The aim is to find, by calculation with PET-OMat-S in UPET 0.3.1, the strain along [100] under uniaxial stress for which the density of Sr4Ti3O10 (I4/mmm) equals 4.940 g/cm³ within 0.004 g/cm³. Calculations are available at -1.6, -0.8, 0, +0.8 and +1.6 % and at no other settings.

We begin at +1.6 %, where the calculation yields 4.888 g/cm³.

With the current result too low, the next step follows from the fact that stretching a crystal usually lowers its density. That step is +0.8 %, and its value is 4.908 g/cm³.

The linear estimate from the last two runs is about −0.48 %, and the nearest available setting, −0.8 %, yields 4.950 g/cm³.

The runs at −0.8 % and +0.8 % fall on either side of the target. Accordingly, the next run is placed at 0 %, and it yields 4.929 g/cm³.

Both −0.8 % and 0 %, adjacent in the list of settings, give results on opposite sides of the target of 4.940 g/cm³, and neither is close enough. The nearer is −0.8 %, with 4.950 g/cm³. Interpolating linearly between them gives about −0.42 %.

All runs described above are collected in the following table, in the order in which they were carried out.

```
strain (%)	density (g/cm³)
1.6	4.888
0.8	4.908
-0.8	4.950
0	4.929
```